Selecting from crystals of space group P3m1 by effective electron mass

This record asks which of 14 crystals of space group P3m1 has an effective electron mass of 0.72 mₑ, to within 0.04 mₑ. The effective electron mass is calculated for one candidate at a time with PBEsol in FLEUR. Structures were taken as relaxed with PBE prior to the calculations reported here.

The candidates and their band gaps, as obtained in earlier calculations, are as follows:

| candidate | band gap (eV) |
|---|---|
| Zn2CdTe3 | 0.61 |
| Al3AsP2 | 1.26 |
| CuScO2 | 1.20 |
| LuYO3 | 3.93 |
| Zn2TeSe | 0.36 |
| LaScO3 | 3.43 |
| Zn2CdSe3 | 0.58 |
| Al3Sb2As | 0.30 |
| NaBiTeSe | 1.15 |
| LaLuO3 | 4.00 |
| Si3PbC4 | 0.43 |
| AlB3N4 | 3.42 |
| AlGaInN3 | 1.18 |
| Sc3Al3Ga2N8 | 2.56 |

Earlier work on crystals of space group P3m1 suggests that their band gaps and effective electron masses mostly rise together, a larger band gap going with a larger effective electron mass. That guided the selection here. The search begins with Si3PbC4, whose effective electron mass comes out at 0.34 mₑ. The value is below the target, so Sc3Al3Ga2N8 is chosen for its larger band gap of 2.56 eV. Its result is 0.29 mₑ. Contrary to the rule of thumb, Sc3Al3Ga2N8 ended up further from the target. Evidently band gap is not all that counts. The search goes on. As the result falls short of the target, the next candidate has a larger band gap. LaLuO3 (4.00 eV) yields 1.15 mₑ. Taking the last two results as points on a straight line places the target at a band gap near 3.28 eV. With 3.42 eV, AlB3N4 is the nearest remaining candidate. It gives 0.70 mₑ. The search ends with this crystal, whose result is within the tolerance.